**Finding the thickness of a hydrogen-capped film with (0001) faces that gives Si (P6_3/mmc) a chosen minimum direct gap**

The thickness of a hydrogen-capped film with (0001) faces is varied until the minimum direct gap of Si (P6_3/mmc) comes to 1.77 eV, within 0.01 eV. The runs use SCAN in VASP 6.6.1. Before these calculations, the structures had been relaxed with PBE. Runs can only be done at 9.5, 12.7, 15.9 and 19.1 Å.

Starting at 12.7 Å, the calculation gives 1.64 eV.

The value lies below the target. Since the direction is not yet known, a second run follows at 9.5 Å. It gives 1.78 eV.

This is within the tolerance, and the search ends after two runs.